**Matching a wanted volume per atom for Mg2AlCuSe4 (I-42m) by adjusting the biaxial strain in the (100) plane**

Question: at which biaxial strain in the (100) plane does the volume per atom of Mg2AlCuSe4 (I-42m) reach 23.625 Å³, within 0.050 Å³? We answer it with calculations using PET-OMAD-S in UPET 0.3.1. The available settings are -3, -1.5, 0, +1.5 and +3 %. There are no runs at any other setting.

We start at -3 %. That gives 23.107 Å³. The value so far is too low. Since stretching a crystal usually gives it more volume, the next setting to try is -1.5 %, on the side that this points to. It gives 23.377 Å³. Draw a straight line through the last two points: it hits the target near -0.1 %. We take 0 %, the closest setting, and get 23.620 Å³. That meets the target of 23.625 Å³ within the tolerance, which ends the search.